Among 12 crystals of space group P4/nmm, one is to be found whose lattice parameter a equals 4.0677 Å within a tolerance of 0.0300 Å. The candidates are calculated one after another, with PBE+D3(BJ) in CP2K.

The mean atomic mass of each candidate is already known and is listed below.

```
candidate,mean atomic mass (u)
InP,72.9
SnO,67.4
BaBrF,78.7
NaMgAs,40.7
CuBr,71.7
NaPbAs,101.7
NaAlGa,39.9
BaO,76.7
LaAgSO,73.7
LaCuSO,62.6
NaZnAs,54.4
AgI,117.4
```

The selection is guided by earlier results for crystals of space group P4/nmm, in which a higher mean atomic mass mostly accompanies a larger lattice parameter a.

For SnO, taken first, the lattice parameter a comes out as 3.8887 Å. The value lies below the target. A candidate with a higher mean atomic mass is therefore needed, and BaBrF, with 78.7 u, is calculated, giving 4.5514 Å. A straight line through the last two results puts the target at a mean atomic mass of about 70.5 u. Of the remaining candidates, CuBr comes nearest (71.7 u), and it gives 3.8110 Å. Drawing a straight line through the two most recent results places the target near a mean atomic mass of 74.1 u. The candidate closest to this is LaAgSO (73.7 u), which yields 4.0689 Å. The search is concluded here, as this crystal gives the required value.